For WTe2 (P6_3/mmc), the biaxial strain in the (0001) plane is adjusted until the volume per atom comes to 25.06 Å³, within 0.09 Å³. The volume per atom is calculated with rev-vdW-DF2 in Quantum ESPRESSO. Runs are available only at -4.5, -3, -1.5 and 0 %.

Run one is at -4.5 % and gives 23.97 Å³.

The last result was too low. The next setting was chosen on the side indicated by a known effect. That effect is that stretching a crystal usually gives it more volume. With -1.5 %, the value is 25.10 Å³. No further runs are needed. The tolerance is met.